**Finding which of the crystals of space group P4/mmm reach a wanted longitudinal speed of sound**

Among 10 crystals of space group P4/mmm, a crystal with a longitudinal speed of sound of 4.4 km/s is sought, with a tolerance of 0.1 km/s. Each candidate is calculated in turn, using SevenNet-0 in SevenNet 0.13.0. The table below lists the mean nearest-neighbour distance for each candidate. The values come from earlier calculations.

```
candidate   mean nearest-neighbour distance (Å)
AlFeNi6                                    2.49
Al5CoNi4                                   2.49
CoPt                                       2.67
NbW3                                       2.78
Ba2ScBiO6                                  2.28
Ta3WMo2                                    2.80
MgZnTe2                                    2.94
BaSrTiRuO6                                 2.15
Ba2SnPbO6                                  2.29
BaNaTa2O6                                  2.20
```

The choice of candidates rests on earlier results for crystals of space group P4/mmm. In these, the longitudinal speed of sound is mostly lower where the mean nearest-neighbour distance is larger. Ba2ScBiO6 is calculated first. The result is 5.5 km/s. Since the result lies above the target, a crystal with a larger mean nearest-neighbour distance is taken next: CoPt, at 2.67 Å, which gives 4.4 km/s. This value is within the tolerance. The search thus ends after two runs with this crystal.